We want the thickness of a hydrogen-capped film with (111) faces at which C (diamond) has a minimum direct gap of 3.19 eV. A deviation of up to 0.03 eV is acceptable. The calculations use r2SCAN in VASP. Runs are possible only at the settings 4.1, 10.3, 16.5 and 22.6 Å.

Start with a run at 4.1 Å. This gives 3.48 eV. The first setting lies at the end of the range. Its value is too high. So the search continues on the one side that is left, with 16.5 Å. This gives 3.02 eV. The target is enclosed by the runs at 4.1 Å and 16.5 Å. A run at 10.3 Å, inside this range, gives 3.20 eV. The value matches the target within the tolerance. The search is complete after three runs.